### Finding a wanted ionisation energy among films that contain sulfur

One candidate at a time, PBE0@PBE runs in GPAW 26.7.0 look for a crystal among 11 films that contain sulfur with an ionisation energy of 6.720 eV, within 0.070 eV. All crystal structures had been relaxed with another method, PBE, before these runs.

The band gap of every candidate is known from earlier calculations and listed below.

| candidate | crystal structure | film | band gap (eV) |
|---|---|---|---|
| BaSeS(010) | Cc | 4.9 Å | 3.50 |
| AlAgSeS(010) | Cc | 8.3 Å | 3.49 |
| CdPbSeS(11-20) | R3m | 6.3 Å | 3.06 |
| Ge4Se5S3(100) | C2 | 15.3 Å | 2.99 |
| ZnS(10-10) | wurtzite | 13.3 Å | 4.05 |
| Ge5Te3SeS(010) | Cm | 6.2 Å | 1.74 |
| PtS(101) | P4_2/mmc | 9.2 Å | 2.02 |
| MgZnSeS(11-20) | P3m1 | 6.0 Å | 4.38 |
| SnPbTeS(11-20) | R3m | 4.4 Å | 2.42 |
| Mg3TeSeS(11-20) | P3m1 | 8.6 Å | 3.77 |
| MgZn3Se2S2(11-20) | P3m1 | 10.0 Å | 3.88 |

The choice is guided by earlier results for films that contain sulfur: a larger band gap has mostly come with a higher ionisation energy. First candidate: MgZnSeS(11-20), with an ionisation energy of 7.193 eV. To come down, the next choice is MgZn3Se2S2(11-20), whose band gap of 3.88 eV is smaller. It gives 6.959 eV. A straight line through the two latest results reaches the target at a band gap of about 3.37 eV. Next is AlAgSeS(010), the closest left at 3.49 eV, giving 6.907 eV. The linear estimate from the last two results is a band gap of about 2.09 eV. The closest remaining candidate is PtS(101), at 2.02 eV: 6.759 eV. With this result the search has found its crystal, after four runs.